An ionisation energy of 4.81 eV, within 0.09 eV, is sought among 13 sheets that contain tungsten. For this purpose, the candidates are calculated individually with GPAW at the HSE06@PBE level. Prior to these calculations, all structures had been relaxed with PBE+D3(BJ). Values of band gap from earlier calculations are given below for all candidates.

| candidate | form | band gap (eV) |
|---|---|---|
| WMo2Se2S4 | single layer | 2.294 |
| ZnWO4 | single layer | 5.468 |
| Au2WS4 | 3 layers | 1.437 |
| WTeSe | 4 layers | 1.044 |
| WMoSe4 | 5 layers | 1.339 |
| WS2 | turned 180°, S over W | 1.885 |
| WSe2 | parallel, Se over Se | 1.953 |
| WMo3S8 | single layer | 2.408 |
| WMo2Se4S2 | single layer | 2.183 |
| W2TeSe3 | 2 layers | 1.482 |
| WMoO4 | single layer | 1.944 |
| W2MoSe2S4 | single layer | 2.325 |
| W2MoS6 | single layer | 2.442 |

The choice of the next candidate was guided by earlier results for sheets that contain tungsten, according to which the ionisation energy mostly rises with the band gap. The first candidate is WTeSe, for which an ionisation energy of 4.24 eV is obtained. Since the value is too low, the search moves to a larger band gap. For W2TeSe3, with 1.482 eV, 4.62 eV is obtained. From a linear estimate, a band gap of about 1.701 eV is expected to give the target. The calculation is therefore performed for WS2 (1.885 eV), the closest remaining candidate, giving 5.48 eV. The search for a crystal with 4.81 eV was ended after three runs. The results indicate that such a crystal should have a band gap between 1.482 eV and 1.885 eV, yet the untried candidates all lie outside this range. The closest result is that of W2TeSe3, 4.62 eV.